# Screening crystals of space group P2/m by density of states near the Fermi level

Among 13 crystals of space group P2/m, we seek one whose density of states near the Fermi level is 0.93 states/eV per atom within 0.04 states/eV per atom, calculating candidates one by one with LDA in SIESTA.

Earlier calculations give the volume per atom of each candidate, as listed in the table below.

| candidate | volume per atom (Å³) |
|---|---|
| Li3PtSn4 | 20.454 |
| NbPtS4 | 18.249 |
| Ti3W | 15.685 |
| FeNiPt2 | 12.946 |
| Al2CuPt | 13.610 |
| MnGaSe2I | 24.421 |
| NbCrTe4 | 24.831 |
| TiSnSe4 | 23.020 |
| CoNi2Pt | 11.394 |
| PtWS4 | 17.536 |
| TaWSe4 | 20.000 |
| Fe2NiIr | 11.298 |
| ZrNbC | 14.923 |

In earlier results for crystals of space group P2/m, the volumes per atom and densities of states near the Fermi level have mostly moved in opposite directions, a larger volume per atom usually meaning a lower density of states near the Fermi level. The selection follows this pattern. Starting with Al2CuPt, one obtains a density of states near the Fermi level of 0.31 states/eV per atom. This is too low, so a crystal with a smaller volume per atom is taken next: Fe2NiIr, whose volume per atom is 11.298 Å³. It gives 1.41 states/eV per atom. Joining the last two results by a straight line suggests a volume per atom near 12.307 Å³. Among those left, FeNiPt2 (12.946 Å³) is the nearest and gives 0.96 states/eV per atom. As the value lies within the tolerance of the target, this crystal is the one sought, found after three runs.